Search across 11 films that contain scandium. Target density of states near the Fermi level: 1.225 states/eV per atom ± 0.050 states/eV per atom. Each candidate is run with PBE in Quantum ESPRESSO. Earlier calculations supply mean nearest-neighbour distance for all candidates, listed below.

| candidate | crystal structure | film | mean nearest-neighbour distance (Å) |
|---|---|---|---|
| Sc2Pb(10-10) | P6_3/mmc | 4.4 Å | 3.028 |
| ScZr3Si4(100) | Imm2 | 5.7 Å | 2.563 |
| La3ScIn2(10-10) | P-3m1 | 4.8 Å | 3.272 |
| Sc4In2SbN5(10-10) | – | 11 Å, Sb at the surface | 2.242 |
| LiSc2Ga2(100) | P4/mbm | 6.9 Å | 2.709 |
| Sc3Se2S(110) | – | 12 Å, S at the surface | 2.618 |
| ScTiCN(11-20) | R3m | 7.8 Å | 2.086 |
| ScMnAu4(010) | C2/m | 3.6 Å | 2.663 |
| ScSe(110) | – | 12 Å, Se at the surface | 2.670 |
| ScVC2(11-20) | R-3m | 7.7 Å | 2.057 |
| Sc2Hf3Ta3(0001) | – | 10 Å, Ta at the surface | 2.884 |

Among films that contain scandium, earlier results link a larger mean nearest-neighbour distance to a higher density of states near the Fermi level in most cases. The search uses this to pick the next candidate.

First candidate: Sc4In2SbN5(10-10). Density of states near the Fermi level: 0.294 states/eV per atom. Result too low. Next candidate Sc2Pb(10-10), mean nearest-neighbour distance 3.028 Å, larger than before. Result 1.533 states/eV per atom. Straight-line estimate for mean nearest-neighbour distance: 2.833 Å. Of the remaining crystals, Sc2Hf3Ta3(0001) (2.884 Å) comes closest. Result 1.201 states/eV per atom. Search closed. Sc2Hf3Ta3(0001) reaches 1.201 states/eV per atom against a target of 1.225 states/eV per atom.